Which of these 11 crystals that contain aluminium has a volume per atom of 28.2 Å³, within 0.7 Å³? We calculate the volume per atom one candidate at a time with r2SCAN in VASP. Here is the mean atomic mass of every candidate, which we know beforehand.

\begin{tabular}{lr}
\hline
candidate & mean atomic mass (u) \\
\hline
LaSc2AlO6 (Pmn2\_1) & 35.18 \\
AlIn3SbAs3 (Amm2) & 89.75 \\
Al2GaInP4 (R3m) & 45.30 \\
Al2In2BiSbAs2 (Pmm2) & 95.52 \\
InAlSb2 (P3m1) & 96.33 \\
AlGa3P4 (P3m1) & 45.01 \\
Al4CuAgPt2 (Cmmm) & 83.69 \\
Al4Ir2Ru2Mo (P3m1) & 87.83 \\
Y2Sc2AlInN6 (P2/m) & 41.13 \\
YAl5N6 (P-3m1) & 25.65 \\
AlPb2BiO6 (Fm-3m) & 74.64 \\
\hline
\end{tabular}

In earlier results for crystals that contain aluminium, the volume per atom was mostly larger where the mean atomic mass was higher. This tells us which candidate to try next.

The first candidate is Y2Sc2AlInN6, and its volume per atom comes out as 12.3 Å³.

Since that is too low, we choose Al2In2BiSbAs2, with a higher mean atomic mass of 95.52 u, and obtain 29.4 Å³.

The linear estimate from the last two results is a mean atomic mass of about 91.70 u. Of those left, AlIn3SbAs3 is nearest at 89.75 u: 28.6 Å³.

The search stops with this crystal, since it is the one we were looking for.